Using SevenNet 0.13.0 at the SevenNet-0 level, I search for the biaxial strain in the (10-10) plane that brings the in-plane stress of Si3Ge2Sn (P3m1) to 1.189 GPa, with a tolerance of 0.200 GPa. The settings available to me were -2.4, -1.2, +1.2 and +2.4 %, and I have no results in between.

A first calculation at +2.4 % results in 2.342 GPa. At this point my result was too high. It is known that more stretching needs more tensile stress, so the next setting I chose was −1.2 %, and it yielded −1.272 GPa. The last two runs, joined by a straight line, put the target at roughly +1.3 %. At +1.2 %, the nearest available setting, I find 1.214 GPa. This is close enough to 1.189 GPa to meet the tolerance, and I stopped there.

The table below lists all runs described above, in the order in which I performed them.

```
strain (%)  in-plane stress (GPa)
2.4                         2.342
−1.2                       −1.272
1.2                         1.214
```